Which value of the biaxial strain in the (111) plane brings Mg4TeSe3 (Pm-3m) to the wanted strain normal to the plane

The question was what biaxial strain in the (111) plane brings the strain normal to the plane of Mg4TeSe3 (Pm-3m) to 0.5 %, give or take 0.1 %. I searched for the answer with mBEEF in VASP. I can't choose the setting freely. The runs can be done at -2, -1, +1 and +2 % and at no other values.

Starting at +1 %, I got a value of -0.5 %. The value so far was too low. Since a crystal that is stretched in a plane usually gets thinner across it, I knew which side to go to, and the next run at -1 % gave 0.5 %. So -1 % is the answer, with 0.5 %. I needed two runs to get there.